Locating the pressure at which LiF (rock salt) attains a target density

Using UPET at the PET-OMat-S level, we search for the pressure at which LiF (rock salt) attains a density of 2.90 g/cm³, to within 0.02 g/cm³. No settings other than 0, 2.5, 5, 7.5 and 10 GPa were included in the calculations.

The first calculation, at 0 GPa, gives 2.57 g/cm³. The present value is too low. Because pressure raises the density, the appropriate next setting is 5 GPa, and this yields 2.74 g/cm³.

A linear estimate based on the last two runs places the target near 9.7 GPa. The closest setting available is 10 GPa, which yields 2.89 g/cm³. The target is reproduced within the tolerance, and the search terminates at this point.